# Screening crystals with the Heusler structure for a set value of transverse speed of sound

Which of 11 crystals with the Heusler structure has a transverse speed of sound of 4.45 km/s, within 0.06 km/s? The transverse speed of sound is calculated with PBEsol in the unnamed plane-wave code, one candidate at a time.

Values of the volume per atom from earlier calculations are given below for all candidates.

<table>
<tr><th>candidate</th><th>volume per atom (Å³)</th></tr>
<tr><td>CoRu2Sn</td><td>14.28</td></tr>
<tr><td>TaNb2W</td><td>16.96</td></tr>
<tr><td>VMn2Si</td><td>10.98</td></tr>
<tr><td>LiAl2Rh</td><td>13.37</td></tr>
<tr><td>ErYCu2</td><td>19.86</td></tr>
<tr><td>Ac2ZnGe</td><td>28.15</td></tr>
<tr><td>MnFe2Ge</td><td>11.06</td></tr>
<tr><td>AlFe2Sn</td><td>12.97</td></tr>
<tr><td>V2FeW</td><td>12.77</td></tr>
<tr><td>Al2RhOs</td><td>13.25</td></tr>
<tr><td>InFeCo2</td><td>12.73</td></tr>
</table>

In earlier results for crystals with the Heusler structure, the volume per atom and the transverse speed of sound mostly move in opposite directions: a larger volume per atom comes with a lower transverse speed of sound. The search uses this.

Starting with AlFe2Sn, the result is 3.43 km/s. To raise the value, a candidate with a smaller volume per atom is taken: VMn2Si, at 10.98 Å³. The result is 4.45 km/s. This is the crystal sought. The search ends after two runs.